Ni4SiGe3 (Pm): biaxial strain in the (010) plane needed for a given mean nearest-neighbour distance

Looking for the biaxial strain in the (010) plane that gives Ni4SiGe3 (Pm) a mean nearest-neighbour distance of 2.350 Å (within 0.001 Å). Using PBE in VASP. Settings are limited to 0, +0.8, +1.6 and +2.4 %. Other values cannot be run.

Initial setting 0 %. Got 2.338 Å.

Value too low at this point. Stretching a crystal usually moves its atoms apart, so we try +0.8 % next. The run gives 2.344 Å.

By a straight line through the last two points, the target lies at about +1.60 %. The run at +1.6 %, the closest setting available, gives 2.348 Å.

Step helped, but too small. Continued to +2.4 %. Value: 2.350 Å.

That is within the tolerance. We stop here.

Run list, oldest first:

| strain (%) | mean nearest-neighbour distance (Å) |
|---|---|
| 0 | 2.338 |
| 0.8 | 2.344 |
| 1.6 | 2.348 |
| 2.4 | 2.350 |